Selecting a crystal with a prescribed mean nearest-neighbour distance from crystals of space group P4/mmm that contain carbon

Among 10 crystals of space group P4/mmm that contain carbon, the aim is to find one whose mean nearest-neighbour distance equals 2.1526 Å to within 0.0060 Å. Candidates are calculated one after another with SevenNet-l3i5 in SevenNet 0.13.0. The candidates and their known mean atomic mass are listed in the table below.

| candidate | mean atomic mass (u) |
|---|---|
| TiVC2 | 31 |
| La6ZnInC2 | 104 |
| HfWCN | 97 |
| TiTaC2 | 63 |
| TiNbC2 | 41 |
| TaWC2 | 97 |
| ZrNbCN | 53 |
| SrFeCO2 | 37 |
| MgInHC | 38 |
| ZrTiC2 | 41 |

Within crystals of space group P4/mmm that contain carbon, earlier results link a higher mean atomic mass to a larger mean nearest-neighbour distance in most cases. The candidates are chosen accordingly.

The search starts with TiTaC2, whose mean nearest-neighbour distance comes out as 2.1981 Å. To bring the value down, the next candidate is ZrNbCN, with a lower mean atomic mass of 53 u. Its result is 2.2708 Å. The calculation for ZrNbCN did not bring the result closer to the target, which shows that factors other than the mean atomic mass play a part. The search goes on. Because the result is too high, SrFeCO2 is calculated next. Its mean atomic mass of 37 u is lower, and it yields 2.0900 Å. This result is too low, so the next candidate has a higher mean atomic mass: TiNbC2, with 41 u. It gives 2.2073 Å. The result lies above the target. The search therefore moves to MgInHC, whose mean atomic mass is lower at 38 u, and obtains 2.1536 Å. This crystal matches the target 2.1526 Å, so the search stops here after five runs.